Finding the biaxial strain in the (111) plane that gives Si3SnC4 (P-43m) a target mean nearest-neighbour distance

At what biaxial strain in the (111) plane does Si3SnC4 (P-43m) reach a mean nearest-neighbour distance of 1.945 Å, to within 0.001 Å? To find out, we run PBE calculations in GPAW at several settings. Calculations are possible at -1, -0.5, 0, +0.5 and +1 %, and at no other settings.

Running at 0 % first, we obtain 1.953 Å. So far the value is too high, and stretching a crystal usually moves its atoms apart. That points to -1 % as the next setting, and it gives 1.938 Å. Going by a straight line through the two latest results, the target should be at roughly -0.53 %. So we take -0.5 %, the nearest available, and obtain 1.945 Å. The result falls within the tolerance, which completes the search.